Among 13 crystals that contain nitrogen, one with a density of 4.98 g/cm³ ± 0.20 g/cm³ is to be found. PBEsol calculations in Quantum ESPRESSO are made for one candidate at a time. For each candidate, the mean atomic mass is known beforehand. These values are listed here.

```
candidate   structure  mean atomic mass (u)
Ti2CN            R-3m                    30
Sc3InN4          R-3m                    38
GaSiN2       P6_3/mmc                    31
HfGe2N4            Pm                    54
Sc8AlInN10       P4/m                    32
Zr2TiN2O       I4/mmm                    46
Sc3AlGaN5          Cm                    30
Nb2WCN2            C2                    68
HfTiNbN3         P3m1                    60
TaNb2N3         P-6m2                    68
YSc2InN4       I4/mmm                    44
Nb3VC2N2           Cm                    48
Zr2Ti2NbN5       C2/m                    44
```

Among crystals that contain nitrogen, a higher mean atomic mass has mostly been found together with a higher density in earlier results. The choice of the next candidate was guided by this. The search is started with YSc2InN4. Its density is found to be 5.87 g/cm³. Too high a value is found, so the search moves to a lower mean atomic mass. For Sc3InN4, with 38 u, 5.53 g/cm³ is obtained. The value lies above the target, and a candidate with a lower mean atomic mass is taken: Sc8AlInN10 (32 u), which gives 4.82 g/cm³. The target of 4.98 g/cm³ is met within the tolerance, so this crystal is the one that was looked for.